Out of 10 films that contain silicon, which one has a work function of 4.776 eV (within 0.030 eV)? To find out, we calculated the work function for the candidates one after the other, using LDA in CP2K 2026.2. From earlier calculations we already know the mean nearest-neighbour distance for every candidate. These values are shown here:

| candidate | crystal structure | film | mean nearest-neighbour distance (Å) |
|---|---|---|---|
| ZrTiSi3Ge(100) | C2 | 6.5 Å | 2.521 |
| CoSi2(110) | fluorite | 7.5 Å | 2.273 |
| NiSi(100) | – | 8 Å, Si at the surface | 2.241 |
| Si3Ge2C(11-20) | P3m1 | 5.4 Å | 2.126 |
| Ni3CuSiSn(001) | – | 13 Å, Si at the surface | 2.367 |
| TiNiSi4(11-20) | R-3m | 5.5 Å | 2.300 |
| Ti5Al2Si3(010) | – | 9 Å, Al at the surface | 2.464 |
| MoSi2(110) | I4/mmm | 9.1 Å | 2.516 |
| Ni4Si3Ge(001) | – | 11 Å, Ge at the surface | 2.254 |
| Co3Ni2Si10(001) | C2/m | 8.0 Å | 2.267 |

Earlier results for films that contain silicon show that those with a larger mean nearest-neighbour distance mostly have a smaller work function. We used this to guide which candidate to try.

For Ti5Al2Si3(010), our first candidate, we get a work function of 4.300 eV. That falls short of the target. Moving to a smaller mean nearest-neighbour distance, we tried CoSi2(110) at 2.273 Å, which gives 5.188 eV. Drawing a straight line through the two latest results, we expect the target near a mean nearest-neighbour distance of 2.362 Å. The closest remaining candidate is Ni3CuSiSn(001) at 2.367 Å, which gives 4.557 eV. From a straight line through the last two results, the target lies at a mean nearest-neighbour distance of about 2.334 Å. The nearest candidate left is TiNiSi4(11-20), with 2.300 Å, giving 4.779 eV. That is close enough, so this is the one.